## Sheets that contain germanium with a given electron affinity

Which of 10 sheets that contain germanium has an electron affinity of 4.0 eV, within 0.1 eV? The electron affinity is calculated for one candidate at a time with rev-vdW-DF2 in VASP. The table lists the mean nearest-neighbour distance of each candidate as obtained in earlier calculations.

| candidate | form | mean nearest-neighbour distance (Å) |
|---|---|---|
| GeSnTeSe | 4 layers | 2.724 |
| GeSb2Te3Se | single layer | 2.929 |
| GeBi2Te2Se2 | single layer | 2.916 |
| GeSnSe4 | single layer | 2.622 |
| GeC | 2 layers | 1.866 |
| Al2Ge2S5 | single layer | 2.515 |
| Ge2SeS | 3 layers | 2.485 |
| GeSnS2 | single layer | 2.500 |
| Sc2Ge2Se5 | 2 layers | 2.720 |
| Ge2PBr | 2 layers | 2.500 |

Candidates are selected according to a trend among sheets that contain germanium: earlier results show that a larger mean nearest-neighbour distance mostly goes with a larger electron affinity.

The first calculation, of Al2Ge2S5, yields 5.5 eV.

The value is too high. Ge2SeS is calculated next, because its mean nearest-neighbour distance of 2.485 Å is smaller. The result is 3.8 eV.

Too low, so the search turns to a larger mean nearest-neighbour distance, choosing GeSnS2 (2.500 Å), which gives 4.0 eV.

It is thus the crystal sought, found after three runs.